At which biaxial strain in the (0001) plane does WMo3SeS7 (P3m1) attain a mean nearest-neighbour distance of 2.406 Å within 0.001 Å? I address this question with PBE+D3(BJ) in VASP. I could only run calculations at -1, 0, +1 and +2 %, so the answer is restricted to these settings.

A first calculation at 0 % results in 2.412 Å. At this point my result was too high. It is known that stretching a crystal usually moves its atoms apart, so the next setting I chose was -1 %, and it yielded 2.405 Å. This matches the target of 2.406 Å within the tolerance, so I stopped the search after two runs. I estimate by interpolation between the runs that 2.406 Å exactly is reached at about -0.86 %.